The aim of this search is to find the biaxial strain in the (010) plane at which the strain normal to the plane of SiGe8SnC2 (Cm) reaches 1.009 %, within 0.090 %. The question is answered with PET-MAD-S 1.6 calculations in UPET. Runs can be carried out only at -1.6, -0.8, +0.8 and +1.6 %, so the answer has to be found among these settings.

The search begins at +1.6 %, where the result is -0.853 %.

So far the value is too low. Since a crystal that is stretched in a plane usually gets thinner across it, the next setting should lie on the side that corrects this, and +0.8 % was chosen. It gave -0.451 %.

By a linear estimate from the two most recent runs, the target lies at about -2.11 %. The calculation at the nearest available setting, -1.6 %, gives 0.971 %.

With this result the target of 1.009 % is met within the tolerance, and the search ends.